Density of TaNbO5 (Pm) as a function of pressure

Goal: find the pressure at which TaNbO5 (Pm) has a density of 6.187 g/cm³, within 0.008 g/cm³. We use r2SCAN calculations in VASP. The data set covers 0, 1.5, 3, 4.5 and 6 GPa and no other settings.

Run 1 is at 0 GPa. The result is 6.067 g/cm³.

The current value is too low. The next setting is 1.5 GPa, because pressure raises the density. The result is 6.107 g/cm³.

Drawing a straight line through the last two results puts the target near 4.5 GPa. The closest setting we can use is 4.5 GPa. The result is 6.189 g/cm³.

This is close enough to 6.187 g/cm³. The search is complete.

Each run described above appears in the table below, in order.

| pressure (GPa) | density (g/cm³) |
|---|---|
| 0 | 6.067 |
| 1.5 | 6.107 |
| 4.5 | 6.189 |